Among 9 crystals that contain indium, one with a density of 6.315 g/cm³, within 0.200 g/cm³, was searched for by calculating candidates one by one with PBEsol in VASP 6.6.1.

The table below lists the known mean atomic mass of each candidate.

```
candidate   structure  mean atomic mass (u)
In2TeS         P4/mmm                    97
In2CuAgTe4        I-4                   114
InCu             R-3m                    89
In5Ag2Au3          Pm                   138
Al2In4SbP5         Cm                    66
Hf2InC       P6_3/mmc                   121
InAg3O2          Pmma                    78
InAgI2         I4/mcm                   119
GdIn5Rh        P4/mmm                   119
```

For crystals that contain indium, earlier results indicate that the density is mostly higher where the mean atomic mass is higher. This served as a guide in the search. With GdIn5Rh as the first candidate, the density is 8.837 g/cm³. Next, In2TeS was chosen for its lower mean atomic mass of 97 u, since the previous value was too high. It yields 6.267 g/cm³. No other candidates were needed, because this crystal meets the target of 6.315 g/cm³ within the tolerance.